# The maximum zone-centre phonon frequency without LO shift of crystals of space group P2/m and the search for a wanted value

The aim of this search is to find which of 8 crystals of space group P2/m has a maximum zone-centre phonon frequency without LO shift of 519.1 cm⁻¹, within 10.0 cm⁻¹. The maximum zone-centre phonon frequency without LO shift is calculated with r2SCAN in the unnamed plane-wave code for one candidate at a time.

The volume per atom of each candidate, known from earlier calculations, is listed in the table below.

```
candidate	volume per atom (Å³)
LiLaZrTiO6	12.46
FeRuS4	14.49
TiMo3	15.62
Al5Co	14.25
Al5Cu	15.12
LuScF6	12.89
ZrVMo2	16.40
NbWMo2	16.21
```

For crystals of space group P2/m, it is known from earlier results that the volume per atom and the maximum zone-centre phonon frequency without LO shift mostly move in opposite directions: those with a larger volume per atom tend to have a lower maximum zone-centre phonon frequency without LO shift. This served as a guide in choosing. The first candidate is LiLaZrTiO6, and its maximum zone-centre phonon frequency without LO shift comes out as 797.1 cm⁻¹. This is too high, so a crystal with a larger volume per atom is tried next: FeRuS4, whose volume per atom is 14.49 Å³. It gives 463.0 cm⁻¹. A straight line through the last two results puts the target at a volume per atom of about 14.15 Å³. Of the remaining candidates, Al5Co comes nearest, with 14.25 Å³, and it gives 426.1 cm⁻¹. With Al5Co, the result moved in the direction opposite to the one suggested by the volume per atom. The rule of thumb is thus only approximate, and the search proceeds. Since the result lies below the target, the next candidate should have a smaller volume per atom. This is LuScF6, with 12.89 Å³, and its calculation gives 518.4 cm⁻¹. This value meets the target within the tolerance, so this crystal is the one being looked for.